The question is at which strain along [111] under uniaxial stress the maximum zone-centre phonon frequency without LO shift of TiN (rock salt) comes to 510.96 cm⁻¹, within 1.00 cm⁻¹. It was answered by calculations with SevenNet-0 using SevenNet. No settings other than -3.6, -2.4, -1.2 and 0 % can be used in the calculations.

The search was begun at 0 %, where 491.45 cm⁻¹ was obtained. Since the first run, at the outermost setting, gave too low a value, only one direction was left open. Accordingly, -2.4 % was examined next, and 510.71 cm⁻¹ was obtained. With this, the target was reached to within the tolerance after two runs in total.